### Finding a crystal with a given elastic constant C13 among crystals of three elements

The aim is to find a crystal among 14 crystals of three elements whose elastic constant C13 is 39 GPa, accurate to 4 GPa. Candidates are run one at a time with SevenNet-l3i5+D3(BJ) in SevenNet 0.13.0. The table below lists the volume per atom for each candidate, taken from earlier calculations.

```
candidate  structure  volume per atom (Å³)
Ga3In4As7        R3m                26.135
YAgF4           R-3m                15.145
Bi2Te2S         R-3m                30.357
Ga3In2N5         R3m                13.182
LuScO3           R3m                13.062
AlInAs2        I-42d                25.616
ZnHgS2          P3m1                22.607
AlInO3           R32                10.709
TiSnSe4         P3m1                23.585
In2CS            R3m                20.684
BiSbTe3          R3m                32.460
GaInTe2        P-6m2                32.487
Y3AlO6            R3                12.729
CsRbCl2       P4/mmm                33.097
```

The choice is guided by earlier results for crystals of three elements, in which candidates with a larger volume per atom mostly have a lower elastic constant C13.

We start with GaInTe2, which gives 15 GPa. Too low, then, so we look for a smaller volume per atom and pick Ga3In4As7 (26.135 Å³). The result is 38 GPa. This crystal is the one sought, which ends the search after two runs.